The strain along [110] under uniaxial stress at which the uniaxial stress of TiN (rock salt) reaches -4.647 GPa, within 0.500 GPa, is determined from PBEsol calculations performed with Quantum ESPRESSO. No settings other than -1, -0.5, +0.5 and +1 % were available for the calculations.

A value of -2.248 GPa results from the initial calculation at -0.5 %. The current value was too high. Given that more stretching needs more tensile stress, a run at -1 % was carried out, and -4.658 GPa was found. The tolerance is therefore satisfied, and the search was completed after two runs. Interpolation between the runs places a value of exactly -4.647 GPa at about -0.998 %.